**On the biaxial strain in the (001) plane required for a given in-plane stress of SiO2 (rutile)**

The question considered here is which biaxial strain in the (001) plane gives SiO2 (rutile) an in-plane stress of 3.887 GPa, to within 0.900 GPa. It is answered with PBE calculations carried out in CP2K 2026.2. The set of settings at which calculations were possible is limited to -2, -1, +1 and +2 %.

Calculated at −1 %, the value is −4.925 GPa. The value obtained so far is too low. Since more stretching needs more tensile stress, the next run uses +1 %, which gives 4.221 GPa. The result is therefore within the tolerance, and the search concludes.